The pressure required for OsB2 (Pmmn) to have a mean nearest-neighbour distance of 1.921 Å, within a tolerance of 0.001 Å, is found through a series of SevenNet-0 calculations in SevenNet 0.13.0. Runs can be carried out at 0, 4, 8 and 12 GPa, and at no other setting.

The search begins at 0 GPa, where the result is 1.942 Å. The value obtained so far is too high. Since pressure usually brings the atoms closer together, the next run uses 4 GPa, which gives 1.932 Å. A straight line through the last two runs reaches the target at about 8.4 GPa. The nearest available setting is 8 GPa, which gives 1.923 Å. Continuing in the same direction, the next run at 12 GPa gives 1.921 Å. This is within the tolerance, and the search ends after four runs.

In the order in which they were performed, the runs are as follows.

| pressure (GPa) | mean nearest-neighbour distance (Å) |
|---|---|
| 0 | 1.942 |
| 4 | 1.932 |
| 8 | 1.923 |
| 12 | 1.921 |